**Biaxial strain in the (001) plane and the density of ZrHfTiN3 (Imm2)**

The task is to locate the biaxial strain in the (001) plane for which the density of ZrHfTiN3 (Imm2) equals 8.91 g/cm³, with a tolerance of 0.02 g/cm³. All runs use PET-MAD-S 1.6 in UPET 0.3.1. Because the runs were restricted to -1.5, -0.75, 0, +0.75 and +1.5 %, intermediate settings are not considered here.

At −0.75 %, the initial calculation yields 8.99 g/cm³. Given that stretching a crystal usually lowers its density, and that the present value is too high, the setting +0.75 % follows. Its result is 8.81 g/cm³. According to a linear estimate from the last two runs, the target lies at about −0.08 %. A run at the nearest available setting, 0 %, gives 8.90 g/cm³. Since the target of 8.91 g/cm³ is met within the tolerance, the search stops here.